Using MACE-MPA-0 in MACE, we calculate the in-plane stress of IrRu3O8 (C2/m) at several values of the biaxial strain in the (001) plane until it reaches 3.7 GPa, within 0.4 GPa. Here the available settings are -1.5, -0.75, +0.75 and +1.5 %, and results exist for no others.

Starting at -1.5 %, the result is -3.4 GPa. We know that more stretching needs more tensile stress. With the value so far too low, this tells us to continue with +0.75 %, and that run yields 1.9 GPa. The linear estimate from the last two runs is about +1.51 %, so the next run is at the nearest available setting, +1.5 %. It gives 3.8 GPa. This is within the tolerance, so the search ends here after three runs.